To find which of 11 crystals of the WC type has a mean nearest-neighbour distance of 2.22 Å within 0.03 Å, I calculated the mean nearest-neighbour distance for one candidate at a time with SevenNet-0 in SevenNet 0.13.0.

The mean atomic mass of each candidate, known in advance, is listed here.

| candidate | mean atomic mass (u) |
|---|---|
| FePt | 125 |
| FePd | 81 |
| FeNi | 57 |
| WP | 107 |
| TiN | 31 |
| HfTe | 153 |
| AlSn | 73 |
| CuRh | 83 |
| CoAg | 83 |
| AgAu | 152 |
| MoC | 54 |

Looking at earlier results for crystals of the WC type, the ones with a higher mean atomic mass mostly show a larger mean nearest-neighbour distance, so the mean atomic mass serves as a guide in the choice. First up is WP, with a mean nearest-neighbour distance of 2.47 Å. The result is above the target, so I moved to a crystal with a lower mean atomic mass, namely AlSn (73 u). That gives 2.93 Å. The result for AlSn moved away from the target. The mean atomic mass is a guide here, not the whole story. We are above the target, so I chose TiN, which has a lower mean atomic mass (31 u). The calculation gives 2.16 Å. We are below the target, so I chose MoC, which has a higher mean atomic mass (54 u). The calculation gives 2.21 Å. So this crystal is the one, found after four runs.